**Screening crystals of two elements for a target effective electron mass**

We look among 10 crystals of two elements for one with an effective electron mass of 0.568 mₑ, within 0.020 mₑ. The effective electron mass is calculated for one candidate at a time, with PBEsol in SIESTA 5.4.2.

Known values of minimum direct gap from earlier calculations:

| candidate | structure | minimum direct gap (eV) |
|---|---|---|
| SrO2 | Cmcm | 2.9 |
| AlP | wurtzite | 2.3 |
| SiSe2 | P6_222 | 0.7 |
| Li3Sb | Fm-3m | 2.3 |
| HfO2 | fluorite | 3.7 |
| GeO2 | P6_422 | 2.9 |
| GeSe2 | I-42d | 1.3 |
| Mg3P2 | Pn-3m | 1.2 |
| Al2O3 | C2/m | 4.8 |
| YF3 | ReO3 type | 8.0 |

This trend holds for crystals of two elements in earlier results: a larger minimum direct gap mostly means a larger effective electron mass. It guides the next choice. The search begins with Mg3P2, which gives 0.300 mₑ. Since the value is too low, we try GeO2. Its minimum direct gap of 2.9 eV is larger. The result is 0.558 mₑ. The result is close enough to 0.568 mₑ, so this is the crystal looked for.